The band gap should be 1.98 eV, within 0.10 eV. Candidates: 12 crystals that contain boron, calculated in turn with optB88-vdW in CP2K. All geometries come from a prior relaxation with PBE.

Already available for all candidates is the mean atomic mass:

```json
[
  {"candidate": "Al4GaBN6", "structure": "P3m1", "mean atomic mass (u)": 23},
  {"candidate": "YAl4BN6", "structure": "P3m1", "mean atomic mass (u)": 24},
  {"candidate": "B5As2P2N", "structure": "R3m", "mean atomic mass (u)": 28},
  {"candidate": "FeNiB2", "structure": "Pmn2_1", "mean atomic mass (u)": 34},
  {"candidate": "YB6", "structure": "Pm-3m", "mean atomic mass (u)": 22},
  {"candidate": "LiAgSi2B2", "structure": "P-3m1", "mean atomic mass (u)": 32},
  {"candidate": "YAl2BN4", "structure": "Pm", "mean atomic mass (u)": 26},
  {"candidate": "ScAl2BN4", "structure": "Pm", "mean atomic mass (u)": 21},
  {"candidate": "Al2GaB2N5", "structure": "R3m", "mean atomic mass (u)": 22},
  {"candidate": "AlB4Sb5", "structure": "Imm2", "mean atomic mass (u)": 68},
  {"candidate": "Al2GaBN4", "structure": "Pm", "mean atomic mass (u)": 24},
  {"candidate": "AlGaBN3", "structure": "P3m1", "mean atomic mass (u)": 25}
]
```

Among crystals that contain boron, a higher mean atomic mass has mostly gone with a smaller band gap in earlier results. The search uses this to pick candidates.

1. The first candidate is ScAl2BN4. Its band gap comes out as 3.11 eV.
2. Too high, so a crystal with a higher mean atomic mass is next: LiAgSi2B2 (mean atomic mass 32 u). It gives 0.00 eV.
3. A straight line through the last two results puts the target at a mean atomic mass of about 25 u. Nearest remaining: AlGaBN3 (25 u), which gives 3.14 eV.
4. Drawing a straight line through the last two results gives about 28 u for the mean atomic mass. Of those left, B5As2P2N (28 u) is nearest: 0.00 eV.
5. A linear estimate puts the target at a mean atomic mass of about 26 u. YAl2BN4 comes nearest with 26 u and yields 1.99 eV.

This crystal meets the target within the tolerance. The search stops here.